Goal: find the pressure that brings the lattice parameter c of Zn2PH (P-6m2) to 4.5791 Å, give or take 0.0050 Å. Method: PBEsol, code: VASP 6.6.1. Only 0, 2, 4 and 6 GPa are available as settings for a run.

Starting point: 0 GPa, which gives 4.6431 Å. Our last value was too high, and since pressure usually shortens the lattice parameters, we know where to look next. The run at 2 GPa gives 4.6096 Å.

A linear estimate from the last two runs points to about 3.8 GPa. We run at the closest available setting, 4 GPa, and get 4.5793 Å. That meets the target of 4.5791 Å within the tolerance, so no further runs are needed.